Question: at which share of Mg replaced by Al does the lattice parameter c of Mg (hcp) reach 5.1275 Å, within 0.0400 Å? Calculations with PBE in the unnamed plane-wave code answer it. Runs are available only at 0, 37.5, 50, 87.5 and 100 %.

At 37.5 %, the first run gives 5.0083 Å.

The value is below the target. With one run the direction is not known, so the second run is at 0 %. Result: 5.2092 Å. The search ends without a match. 0 % and 37.5 % are neighbours, and 5.1275 Å falls between their results. Neither is close enough. Closest: 0 % at 5.2092 Å. Linear interpolation puts the target near 15 %.